We want to find, among 11 crystals that contain scandium, one with a band gap of 4.40 eV give or take 0.10 eV. Each candidate is calculated in turn using GPAW with revPBE. Structure relaxation was done in an earlier step, using PBE. For every candidate the mean atomic mass is known in advance, as shown here.

| candidate | mean atomic mass (u) |
|---|---|
| ScPb2SbO6 (P4/mmm) | 68 |
| Sc2O3 (P-3m1) | 28 |
| Sc2Al2InN5 (C2/m) | 33 |
| Sc2Cu3Ru3C2 (P-4m2) | 61 |
| ScTa (Pmmn) | 113 |
| ScAlIn2N4 (Cmmm) | 45 |
| ScAlInN3 (P3m1) | 38 |
| Sc2Si2O7 (C2/m) | 23 |
| ScNbFe4 (P-6m2) | 60 |
| Sc2Se2S (P-6m2) | 56 |
| Sc2Cu3Ru3C2 (P4mm) | 61 |

Previous results for crystals that contain scandium show band gap mostly decreasing as mean atomic mass increases, so the candidates are chosen with that in mind.

For ScNbFe4, the first candidate, we get 0.00 eV. The result is below the target. Next is Sc2O3, whose mean atomic mass is lower at 28 u, and it comes out at 3.47 eV. Below target. Going to a lower mean atomic mass, we calculate Sc2Si2O7 (23 u) and get 4.36 eV. Since the value is within the tolerance, this is the crystal the search was meant to find.